The effective hole mass across crystals of three elements and a match to the target

I went looking among 13 crystals of three elements for one with an effective hole mass of 0.57 mₑ (tolerance 0.07 mₑ), running VASP 6.6.1 with PBEsol on one candidate after another.

For each candidate, the minimum direct gap is known from calculations done before:

```
candidate         structure  minimum direct gap (eV)
Zn3Cd2S5                R3m                    1.352
Ca2PF                 P-3m1                    0.418
Al5As4P                Imm2                    1.296
Al4BiSb3                 Cm                    0.723
MgSiP2               Pna2_1                    1.800
LiCdCl3    cubic perovskite                    2.678
ScTlSe2                R-3m                    0.923
Zr3SnO8                 R-3                    3.618
RbIF2                  R-3m                    2.686
Ga5BAs6                Pmm2                    0.513
SrAsH                   R3m                    1.494
Be4TeSe3              P-43m                    1.857
InAlN2               P4/mmm                    2.414
```

From what we already know about crystals of three elements, a larger effective hole mass usually comes with a larger minimum direct gap. That guided the next pick. First up was Ga5BAs6, at 0.10 mₑ. Too low. Next I took ScTlSe2, whose minimum direct gap is larger (0.923 eV), and got 0.21 mₑ. Following a straight line through the last two results, the target lies at a minimum direct gap of about 2.265 eV. The nearest crystal left is InAlN2 (2.414 eV), and its result was 0.41 mₑ. Joining the last two results with a straight line, I expected the target at a minimum direct gap of roughly 3.607 eV. So I took Zr3SnO8 (3.618 eV) and got 3.10 mₑ. From a linear estimate based on the last two results, the target should be near a minimum direct gap of 2.486 eV. The closest remaining candidate is LiCdCl3, at 2.678 eV, which gave 0.54 mₑ. So this is the crystal I was looking for, and I stopped after five runs.